This entry documents a search among 13 films that contain gallium for a band gap of 0.868 eV (tolerance 0.070 eV), evaluating candidates individually with PBEsol in VASP 6.6.1.

The mean nearest-neighbour distance of each candidate is known from earlier calculations and is listed below.

| candidate | crystal structure | film | mean nearest-neighbour distance (Å) |
|---|---|---|---|
| AlGaInSb3(11-20) | P3m1 | 6.7 Å | 2.68 |
| AlGa2AsP2(11-20) | P3m1 | 5.9 Å | 2.36 |
| Li2GaPTe(110) | – | 10 Å, Li at the surface | 2.51 |
| Li3Al2Ga2In(110) | – | 9 Å, In at the surface | 2.68 |
| Ga4InAs2P3(11-20) | R3m | 4.0 Å | 2.34 |
| Ga5Sb4As(100) | I-4 | 4.8 Å | 2.65 |
| AlGaInAs3(010) | Imm2 | 8.2 Å | 2.48 |
| GaAu(001) | Pnma | 6.3 Å | 2.57 |
| GaInAsN(11-20) | P3m1 | 7.5 Å | 2.07 |
| Al5GaN6(10-10) | P31m | 9.4 Å | 1.85 |
| GaInPt(110) | half-Heusler | 8.7 Å | 2.59 |
| Al2GaInS6(010) | Cm | 7.4 Å | 2.25 |
| GaCuS2(110) | I-42d | 5.6 Å | 2.22 |

Among films that contain gallium, a larger mean nearest-neighbour distance has mostly gone with a smaller band gap in earlier results, and the search uses this as a guide.

Calculated first, Ga4InAs2P3(11-20) has a band gap of 1.655 eV. The value is above the target. Next comes a crystal with a larger mean nearest-neighbour distance: GaAu(001), at 2.57 Å. Its result is 0.000 eV. The straight line through the two most recent results reaches the target at a mean nearest-neighbour distance of about 2.45 Å. AlGaInAs3(010), whose mean nearest-neighbour distance of 2.48 Å is nearest, yields 0.932 eV. The result is close enough to 0.868 eV, so this is the crystal that was looked for. The search took three runs.